The task is to find the biaxial strain in the (0001) plane that brings the strain normal to the plane of MgCdPI (P3m1) to −0.30 %, within 0.06 %, with r2SCAN+D3(BJ) calculations in GPAW. No settings other than -1, -0.5, +0.5 and +1 % were accessible to the calculations.

Starting at −0.5 %, the result is 0.28 %.

It is known that a crystal that is stretched in a plane usually gets thinner across it. As the current value is too high, the next run uses +1 % and gives −0.56 %.

A straight line through the last two runs reaches the target at about +0.54 %. The nearest available setting, +0.5 %, gives −0.29 %.

This lies within the tolerance, and the search ends after three runs.